# Finding a wanted elastic constant C33 among crystals of space group I-42d

Find one of 8 crystals of space group I-42d whose elastic constant C33 is 48.54 GPa, within 1.00 GPa. You compute the candidates one after another using PET-MAD-S 1.6+D3(BJ) in UPET. The table below lists the volume per atom of each candidate, taken from earlier calculations.

```
candidate,volume per atom (Å³)
AgInTe2,33.4
SiSe2,25.3
CdSiAs2,23.6
CdGeAs2,24.9
LiGaS2,19.6
SrSiAs2,24.9
GaAgSe2,24.4
GaCuSe2,21.5
```

We pick candidates with a simple rule that holds for crystals of space group I-42d: a larger volume per atom usually comes with a lower elastic constant C33.

The search begins with CdSiAs2. The calculation yields an elastic constant C33 of 85.24 GPa.

The value is too high. Next is AgInTe2, whose volume per atom of 33.4 Å³ is larger, and the result is 49.14 GPa.

AgInTe2 yields 49.14 GPa and meets the target. This takes two runs in total.